Calculations with GFN1-xTB in tblite 0.8.0 serve to determine the biaxial strain in the (0001) plane at which W4SeS7 (R3m) reaches a volume per atom of 17.38 Å³, within 0.03 Å³. Calculations can be carried out only at the following settings: -1, -0.5, 0, +0.5 and +1 %.

The first run, at 0 %, gives 17.10 Å³.

It is known that stretching a crystal usually gives it more volume. With the current value too low, the search moves to +1 %, and the run returns 17.38 Å³. That result lies within the tolerance, so the search stops here after two runs.